### A wanted Young's modulus among crystals that contain mercury

The search is among 10 crystals that contain mercury. The target is a Young's modulus of 56 GPa, within 1 GPa. Calculations are made singly, with PET-MAD-S 1.6+D3(BJ) in UPET 0.3.1.

Values of mean nearest-neighbour distance from earlier calculations are available for all candidates. They are shown here.

| candidate | structure | mean nearest-neighbour distance (Å) |
|---|---|---|
| Cd4HgTe4Se | Imm2 | 2.7519 |
| Ga2HgS4 | Ama2 | 2.3049 |
| Zn2Hg2SeS3 | R3m | 2.4257 |
| Hg5Se2S3 | R3m | 2.5859 |
| Zn4HgTe5 | Imm2 | 2.6459 |
| Hg2TeSe | R3m | 2.7087 |
| Zn2CdHgS4 | P3m1 | 2.3783 |
| Mg2CdHgI8 | Pm | 2.7567 |
| CdHgSeS | P3m1 | 2.5698 |
| ZnHgS2 | P3m1 | 2.3787 |

The choice is guided by earlier results for crystals that contain mercury. In these, a larger mean nearest-neighbour distance mostly went with a lower Young's modulus. The first candidate is Cd4HgTe4Se. Its Young's modulus comes out as 32 GPa. Too low a value is found. Next comes Zn2Hg2SeS3, whose mean nearest-neighbour distance is smaller, at 2.4257 Å. The result is 53 GPa. A straight line through the last two results puts the target at a mean nearest-neighbour distance of about 2.3791 Å. Of the crystals left, ZnHgS2 comes nearest, with 2.3787 Å. It gives 54 GPa. The value is too low. The next candidate, Zn2CdHgS4, has a smaller mean nearest-neighbour distance (2.3783 Å). For it, 55 GPa is obtained. The crystal sought has therefore been found.